### Finding the thickness of a film with (111) faces that sets the minimum direct gap of Li2O (antifluorite)

For Li2O (antifluorite) we seek the thickness of a film with (111) faces that brings its minimum direct gap to 2.905 eV, allowing a tolerance of 0.004 eV. The calculations are run with PBEsol in Quantum ESPRESSO. Before these calculations were made, each structure was relaxed using PBE. Only the settings 5.3, 10.7, 16 and 21.4 Å can be computed. Intermediate values are not available.

A first calculation at 16 Å yields 2.993 eV. Too high so far. To learn which way the value moves, we add a run at 21.4 Å, which yields 2.996 eV.

The last step went the wrong way, so the next run is on the other side, at 5.3 Å. It gives 2.907 eV. This lies within the tolerance, so we are finished after three runs.